### A target maximum zone-centre phonon frequency without LO shift among crystals that contain antimony

The search covers 10 crystals that contain antimony and seeks a maximum zone-centre phonon frequency without LO shift of 143.9 cm⁻¹, within 20.0 cm⁻¹. Each step is one PBEsol calculation in VASP 6.6.1.

From earlier calculations, the candidates have the following mean nearest-neighbour distances:

```json
[
  {"candidate": "AlGa2Sb2As (P3m1)", "mean nearest-neighbour distance (Å)": 2.56},
  {"candidate": "Mg3Sb2 (P-3m1)", "mean nearest-neighbour distance (Å)": 2.88},
  {"candidate": "GeSnSb2Te5 (Cm)", "mean nearest-neighbour distance (Å)": 2.92},
  {"candidate": "SrBiSbO6 (P312)", "mean nearest-neighbour distance (Å)": 2.08},
  {"candidate": "ZrIrSb (half-Heusler)", "mean nearest-neighbour distance (Å)": 2.72},
  {"candidate": "Ga2InSbAs2 (P3m1)", "mean nearest-neighbour distance (Å)": 2.54},
  {"candidate": "Al2In3Sb3As2 (R3m)", "mean nearest-neighbour distance (Å)": 2.65},
  {"candidate": "GaAlSb2 (R-3m)", "mean nearest-neighbour distance (Å)": 2.84},
  {"candidate": "YbMg2Sb2 (P-3m1)", "mean nearest-neighbour distance (Å)": 2.91},
  {"candidate": "Na2NbSbO6 (R-3)", "mean nearest-neighbour distance (Å)": 2.05}
]
```

For crystals that contain antimony, a larger mean nearest-neighbour distance has mostly gone with a lower maximum zone-centre phonon frequency without LO shift in earlier results, and the choice follows this. The first candidate is AlGa2Sb2As. Its maximum zone-centre phonon frequency without LO shift comes out as 351.8 cm⁻¹. To lower the result, the next crystal has a larger mean nearest-neighbour distance: GaAlSb2, 2.84 Å, giving 211.6 cm⁻¹. Since the value is too high, the next candidate has a larger mean nearest-neighbour distance: GeSnSb2Te5, with 2.92 Å. Result: 147.1 cm⁻¹. This is the crystal sought, and the search stops here after three runs.